Task: which of 11 crystals that contain nickel has a longitudinal speed of sound of 6.331 km/s, within 0.100 km/s? We calculate the longitudinal speed of sound with MACE-MPA-0 in MACE 0.3.16, one candidate at a time.

For each candidate, the mean nearest-neighbour distance is known from earlier work. Here are the values.

```
candidate,structure,mean nearest-neighbour distance (Å)
NiPtW2,C2/m,2.702
Al3CoNi4Si2,Amm2,2.412
Zr3Al3NiCu2,P-62m,2.586
NiSn2,P-3m1,2.621
NiCuAg4Sn2,Pmm2,2.802
AlNiRuMo,P4mm,2.560
Ni2MoSi3,R3m,2.341
MnFeNi4Pt2,C2/m,2.612
Co3NiGe2,Pm,2.376
Ti5Ni3,P4/mmm,2.616
FeCoNi,Imm2,2.504
```

Earlier results for crystals that contain nickel show a pattern. Those with a larger mean nearest-neighbour distance mostly have a lower longitudinal speed of sound. This guides our choice. We start with FeCoNi. Its longitudinal speed of sound comes out as 5.610 km/s. The result is too low, so we go to a smaller mean nearest-neighbour distance. The next candidate is Al3CoNi4Si2 (mean nearest-neighbour distance 2.412 Å). We get 6.357 km/s. This value is close enough to 6.331 km/s. We have found our crystal.